We want a crystal among 13 single layers that contain chlorine whose band gap is 4.73 eV to within 0.20 eV. Each candidate is calculated separately with PBE in SIESTA.

From earlier calculations, the candidates have the following mean nearest-neighbour distances:

```
candidate  mean nearest-neighbour distance (Å)
MgMnCl4                                 2.5472
Co2ICl3                                 2.4898
PbCl2                                   2.9554
MgCdCl4                                 2.5783
ZnCdCl4                                 2.5473
BiCl3                                   2.7798
FeCuCl4                                 2.4315
MgZnCl4                                 2.5175
NiBrCl                                  2.4638
CuBrCl                                  2.5062
MgHgCl4                                 2.5916
MnCl2                                   2.5571
CaMgCl4                                 2.5926
```

In earlier results on single layers that contain chlorine, the band gap was mostly larger for those with a larger mean nearest-neighbour distance. This trend guides the choice.

1. The search starts with CaMgCl4, which yields 5.57 eV.
2. Since the value exceeds the target, we pick MgZnCl4, with a smaller mean nearest-neighbour distance of 2.5175 Å. Its result is 4.77 eV.

That matches the target of 4.73 eV, and the search among the crystals stops here.